We next determine the biaxial strain in the (001) plane that gives SiGe2SnO8 (P-1) a band gap of 2.157 eV, within 0.010 eV, through a series of MS2 calculations in GPAW. Runs are available at -0.5, 0, +0.5 and +1 % and at no other settings.

At 0 %, the starting point, the result is 2.222 eV. This is too high. We needed a second point to see which direction helps and chose +0.5 %, which gives 2.156 eV.

This is close enough to 2.157 eV to satisfy the tolerance, and the search stops at this point. By interpolation between the runs, the setting for exactly 2.157 eV is about +0.492 %.